Choice of biaxial strain in the (0001) plane for a set band gap of AlPO4 (P3_121)

Which biaxial strain in the (0001) plane gives AlPO4 (P3_121) a band gap of 5.295 eV? The tolerance is 0.009 eV. Runs with LDA in CP2K settle this. The structures used here come from an earlier relaxation with PBE. Each run must use one of the settings -2, -1, 0, +1 and +2 %.

The first run, at 0 %, gives 5.270 eV.

This is too low. One run does not show which way to go. A second run at +2 % gives 5.183 eV.

Drawing a straight line through the last two results gives about -0.6 %. The closest setting available is -1 %. It yields 5.314 eV.

Between -1 % and 0 % there is no further setting. Their results enclose the target of 5.295 eV. Each misses the tolerance. The best available result is 5.314 eV, from -1 %. Interpolating linearly gives about -0.6 % for the target.